Using HSE06@PBE in GPAW 26.7.0, we calculate the ionisation energy of one candidate after another from 14 films with (10-10) faces until one comes within 0.100 eV of 6.287 eV. The geometries were not relaxed with the method used here but beforehand with PBEsol. The following table shows the band gap of the candidates, as found in earlier calculations.

\begin{tabular}{lrrr}
\hline
candidate & crystal structure & film & band gap (eV) \\
\hline
CdTe(10-10) & wurtzite & 15.8 Å & 1.843 \\
LiIO3(10-10) & P6\_3 & 9.4 Å & 5.269 \\
GeC(10-10) & wurtzite & 8.4 Å, H-capped & 3.643 \\
Cd3Te2Se(10-10) & – & 12 Å, Se at the surface & 1.865 \\
GaN(10-10) & wurtzite & 8.3 Å & 2.831 \\
Cs5RbCl6(10-10) & P-3m1 & 4.2 Å & 4.785 \\
InP(10-10) & wurtzite & 10.8 Å & 1.687 \\
SiC(10-10) & P6\_3mc & 10.7 Å, H-capped & 3.573 \\
Ba3BrCl5(10-10) & – & 14 Å, Br at the surface & 5.708 \\
MgO(10-10) & P6\_3/mmc & 9.1 Å & 4.635 \\
KTlCl2(10-10) & P-3m1 & 3.7 Å & 4.262 \\
Ga5InAs6(10-10) & P31m & 6.1 Å & 1.507 \\
Ga3SbAs2(10-10) & – & 10 Å, Sb at the surface & 0.758 \\
Al2GaInO6(10-10) & P-3m1 & 5.5 Å & 3.334 \\
\hline
\end{tabular}

Within films with (10-10) faces, earlier calculations suggest that a larger band gap usually comes with a higher ionisation energy. That tendency guides which candidate is tried next.

We start with Ba3BrCl5(10-10). Its ionisation energy is 7.790 eV.

The result is above the target. We therefore move to a smaller band gap and take Al2GaInO6(10-10) (3.334 eV), which gives 7.566 eV.

As the result lies above the target, the next choice is Ga5InAs6(10-10), with a smaller band gap of 1.507 eV. It gives 5.727 eV.

Assuming a straight line through the last two results gives an estimated band gap of 2.063 eV. Of the candidates still open, Cd3Te2Se(10-10), with 1.865 eV, is closest. It gives 5.926 eV.

The last two results, taken on a straight line, point to a band gap of about 2.514 eV. We therefore take GaN(10-10), whose band gap of 2.831 eV is nearest, and obtain 6.538 eV.

The search ends here without a match. Judging by the results so far and the rule that guided the search, the crystal sought should have a band gap between 1.865 eV and 2.831 eV, yet none of the candidates still untried falls in that range. The closest result was that of GaN(10-10), at 6.538 eV.